Finding the biaxial strain in the (001) plane at which TaNi3Si3Ge (Pm) reached a chosen density

The aim of this part was to find the biaxial strain in the (001) plane at which the density of TaNi3Si3Ge (Pm) reached 7.821 g/cm³, within 0.008 g/cm³. To answer this, calculations were run with PBE in SIESTA 5.4.2. For this question, the available settings were -0.75, 0, +0.75 and +1.5 %, and each run used one of these values.

I started at 0 %, which gave 7.769 g/cm³. At this point the value was too low. From physics, stretching a crystal usually lowers its density. Following this, -0.75 % was run next and gave 7.824 g/cm³. The result was within the tolerance, and the search ended here after two runs. From an interpolation between the runs, exactly 7.821 g/cm³ would be reached at about -0.709 %.